**Finding the pressure that gives ZnCO3 (R-3c) a desired elastic constant C33**

At which pressure does the elastic constant C33 of ZnCO3 (R-3c) come to 174 GPa, within 2 GPa? We settle this by calculations with PBEsol in Quantum ESPRESSO 7.5. Calculations are available only at the following settings: 0, 2.5, 5 and 10 GPa.

At 0 GPa, the first run gives 156 GPa. The opening run was placed at the edge of the range of settings. Its result fell short of the target, which leaves only the settings on one side to explore. Moving to 5 GPa gives 178 GPa.

The runs at 0 GPa and 5 GPa fall on either side of the target. A run at 2.5 GPa, between the two, gives 167 GPa. Between 2.5 GPa and 5 GPa the result passes through 174 GPa, but no available setting lies close enough to it. The best we can offer is 5 GPa, which gives 178 GPa. If the results change linearly between the two settings, the target would be met at about 4.1 GPa.